# The biaxial strain in the (100) plane required for a target band gap in AsPO4 (Pnma)

A series of GLLB-SC calculations with GPAW was used to identify the biaxial strain in the (100) plane at which the band gap of AsPO4 (Pnma) comes to 7.73 eV, within 0.01 eV. The structures entering these calculations had been optimized with r2SCAN+D3(BJ). Calculations are available only at the following settings: -3, -2, -1 and 0 %.

We began at -3 %, which yields 7.79 eV. The first run used the extreme setting and returned a value that was too high. This left settings on a single side of it, of which -2 % was tried next. The result was 7.76 eV. From a linear estimate based on the last two runs, the target should be reached near -1.0 %. The run at -1 %, the nearest available setting, gives 7.73 eV. This agrees with the target of 7.73 eV within the tolerance, and the search ends after three runs.

For reference, all calculations are collected below in the sequence in which they were carried out.

```
strain (%)  band gap (eV)
-3                   7.79
-2                   7.76
-1                   7.73
```